There are 13 films that contain mercury to choose from. The aim is a band gap of 0.892 eV, within 0.070 eV. Candidates are calculated one after the other with PBE in GPAW 26.7.0.

The mean nearest-neighbour distance of every candidate is known from earlier calculations. It is shown below.

```
candidate        crystal structure                    film  mean nearest-neighbour distance (Å)
HgCdSe2(11-20)                   –  9 Å, Se at the surface                                 2.63
MgHg2Te2Se(100)              I-4m2                   4.6 Å                                 2.70
Cu2HgI4(101)                 I-42m                  11.1 Å                                 2.61
HgSe(10-10)                 P3_221                   4.9 Å                                 2.66
CdHgTeSe(11-20)                  –  9 Å, Te at the surface                                 2.70
Li3Hg(110)                   Fm-3m                   9.2 Å                                 2.81
HgSbTe2(11-20)               P-6m2                   5.2 Å                                 2.79
ZnHgSeS(11-20)                P3m1                   4.1 Å                                 2.36
HgTe(10-10)                 P3_221                   6.9 Å                                 2.75
CdHgTeS(11-20)                 R3m                   6.7 Å                                 2.61
Mn2HgS3(100)                  Imm2                   4.1 Å                                 2.37
CdHgS2(11-20)                 P3m1                   4.2 Å                                 2.48
ZnHgS2(11-20)                  R3m                   8.1 Å                                 2.37
```

Earlier results for films that contain mercury show a pattern. Those with a larger mean nearest-neighbour distance mostly have a smaller band gap. This guides our choice among them. The first candidate is Li3Hg(110). Its band gap comes out at 0.000 eV. The value is too low. We therefore choose a crystal with a smaller mean nearest-neighbour distance. That crystal is Cu2HgI4(101), with 2.61 Å. It gives 0.986 eV. The last two results define a straight line. That line reaches the target at a mean nearest-neighbour distance of about 2.63 Å. Of the candidates left, HgCdSe2(11-20) is nearest (2.63 Å). It yields 1.090 eV. The result for HgCdSe2(11-20) is further from the target than before. This runs against the rule of thumb. Other factors besides the mean nearest-neighbour distance play a part. The search continues. Since the result is too high, the next candidate has a larger mean nearest-neighbour distance. It is HgSe(10-10), whose mean nearest-neighbour distance is 2.66 Å. The calculation gives 0.879 eV. The result lies within the tolerance. So this is the crystal sought.